**Pressure needed for a target density in Ba2NbBiO6 (P4/mmm)**

At which pressure does Ba2NbBiO6 (P4/mmm) have a density of 7.185 g/cm³, within 0.020 g/cm³? To be answered by r2SCAN calculations in VASP. Runs are available only at 0, 2.5, 5, 7.5 and 10 GPa.

Start at 0 GPa. Result: 7.058 g/cm³.

2.5 GPa was chosen next because pressure raises the density and the value so far is too low. It gives 7.188 g/cm³. 2.5 GPa gives 7.188 g/cm³, which meets the target of 7.185 g/cm³. Two runs in total.